# Screening of crystals of space group C2/m for a given net spin moment per atom

Which of 8 crystals of space group C2/m has a net spin moment per atom of 0.19 μB, within 0.04 μB? Net spin moment per atom is calculated for one candidate at a time with PBE in VASP 6.6.1.

The density of states near the Fermi level of each candidate is known from earlier calculations:

| candidate | DOS within 0.2 eV of the Fermi level (states/eV per atom) |
|---|---|
| Sr2ZrRuO6 | 0.273 |
| Cr2FeAuO4 | 0.343 |
| LaYCo4P4 | 0.454 |
| LiFePd2O4 | 0.490 |
| MgCo2Sn2S2 | 0.483 |
| FeNi3 | 1.222 |
| FeCo2S4 | 0.423 |
| Fe2NiPt | 0.855 |

For crystals of space group C2/m, earlier results indicate that the net spin moment per atom is mostly larger where the density of states near the Fermi level is higher. Candidates are selected accordingly. For Fe2NiPt, the first candidate, the calculation gives 1.63 μB. Too high. Next candidate with a lower density of states near the Fermi level: Sr2ZrRuO6 (0.273 states/eV per atom), result 0.20 μB. With 0.20 μB, Sr2ZrRuO6 meets the target of 0.19 μB after two runs.